We look for the biaxial strain in its plane at which TiF3 (single layer) has a work function of 4.670 eV, within 0.004 eV, and run WC calculations in Quantum ESPRESSO 7.5 to find it. The crystal structures come from an earlier relaxation with r2SCAN. For this question, the data set offers runs at -2, -1, 0, +1 and +2 % and nowhere else.

A first run at 0 % returns 4.684 eV.

That is too high, and one run does not show which way to go, so a second run follows at -2 %. It gives 4.656 eV.

A straight line through the last two runs reaches the target at about -1.0 %. The nearest available setting is -1 %, which gives 4.668 eV.

With 4.668 eV at -1 %, the result lies within the tolerance, and the search ends after three runs.